## The volume per atom of crystals of space group I-42d: locating a chosen value

Which of 11 crystals of space group I-42d has a volume per atom of 29.4 Å³, within 0.7 Å³? The volume per atom is calculated with PBEsol in VASP for one candidate at a time. For every candidate the mean atomic mass is already known, as listed below.

```
candidate,mean atomic mass (u)
CuBSe2,58.07
Ge2SiN4,32.77
LiAlSe2,47.97
NaGaSe2,62.66
TiZnN2,35.32
GaAuTe2,130.47
KGaSe2,66.69
SiO2,20.03
LiGaSe2,58.65
BSi2Sb,47.19
CaSiP2,32.53
```

For crystals of space group I-42d, earlier results indicate that the volume per atom is mostly larger where the mean atomic mass is higher. The search uses this as a guide.

For TiZnN2, the first candidate, the result is 11.8 Å³. With the result below the target, GaAuTe2 is chosen for its higher mean atomic mass of 130.47 u. It gives 29.5 Å³. The crystal thus meets the target within the tolerance, and the search ended.